# Search over pressure for a target volume per atom in GaRu (CsCl type)

Task for GaRu (CsCl type): tune the pressure until the volume per atom hits 13.37 Å³, within 0.02 Å³. All runs use r2SCAN in the unnamed code. The setup allows runs at 0, 1.5, 3, 4.5 and 6 GPa and at no other settings.

First run at 0 GPa: 13.47 Å³.

The current value is too high. Because pressure lowers the volume per atom, the search continues with 1.5 GPa and gets 13.38 Å³.

That is within the tolerance. The search takes two runs in total.